The aim is to find, among 9 crystals of space group P3m1, one with a minimum optical phonon frequency of 51 cm⁻¹, to within 4 cm⁻¹. The minimum optical phonon frequency is calculated with r2SCAN+D3(BJ)-ATM in the unnamed code, one candidate at a time. Earlier calculations supply the bulk modulus for the candidates, tabulated here.

```
candidate	bulk modulus (GPa)
ScInN2	145
GeSeS	37
Al2InSbP2	71
Ga3InTe2Se2	26
Al2SbAs	65
AlGa2As2P	80
Al3AsP2	87
Ga3InTeSe3	27
Al3Sb2As	62
```

Earlier results suggest that, within crystals of space group P3m1, the minimum optical phonon frequency is mostly higher where the bulk modulus is higher. This informs the next choice.

First comes Ga3InTeSe3. Its minimum optical phonon frequency is 17 cm⁻¹.

Below target. Next is Al3Sb2As, whose bulk modulus is higher, at 62 GPa. It returns 35 cm⁻¹.

By a linear estimate, the target corresponds to a bulk modulus of about 93 GPa. Of the remaining candidates, Al3AsP2 is closest at 87 GPa. Its result is 83 cm⁻¹.

Drawing a straight line through the last two points gives a bulk modulus of roughly 70 GPa. Nearest among the rest is Al2InSbP2 (71 GPa), yielding 49 cm⁻¹.

The search ends with this crystal, which meets the target after four runs.